### Screening crystals that contain germanium for a given formation energy

Question: which of 15 crystals that contain germanium has a formation energy of −2.145 eV/atom, within 0.080 eV/atom? The formation energy is calculated with PBE+U in VASP, one candidate at a time. The table lists the mean atomic mass of all candidates, known beforehand.

```
candidate          mean atomic mass (u)
Y2FeGe4O12 (P-1)                  37.69
EuDy2Ge4 (Cmcm)                  109.64
Mn3NiGeO7 (P6_3)                  34.01
Eu5Dy5Ge6 (Amm2)                 125.50
Mn2Ge2O7 (C2/m)                   33.38
MnCr2Ge2O6 (Pnnm)                 36.38
Li2FeGe2O6 (Fdd2)                 28.27
SrCrGeO5 (C2/c)                   36.53
CsNiGeO4 (P6_3)                   46.89
Sr8VGe2O14 (C2)                   44.85
Na2CoGe2O6 (Fdd2)                 31.47
MnCo3Ge2O8 (Imma)                 36.07
GdNiGe (Pnma)                     96.19
SrEu3Si2Ge6 (C2)                  86.29
Gd3Ni6Ge2 (Im-3m)                 88.11
```

Trend for crystals that contain germanium: higher mean atomic mass, mostly higher formation energy. Used to guide the search.

The search starts with CsNiGeO4. The result is −1.648 eV/atom.

Above the target. A lower mean atomic mass is needed, so Li2FeGe2O6 comes next, with 28.27 u. Its result is −2.140 eV/atom.

This crystal meets the target. Done.